# The biaxial strain in the (10-10) plane at which MgZn4SeS4 (R3m) has the wanted volume per atom

I looked for the biaxial strain in the (10-10) plane at which the volume per atom of MgZn4SeS4 (R3m) hits 21.692 Å³ (tolerance 0.030 Å³), using MACE-MPA-0 in MACE. Runs are only available at -0.75, 0, +0.75 and +1.5 %.

At +1.5 % the result is 21.904 Å³.

The value is too high, and since stretching a crystal usually gives it more volume, the next run uses +0.75 %. It gives 21.711 Å³. That is within the tolerance, so the search stops here.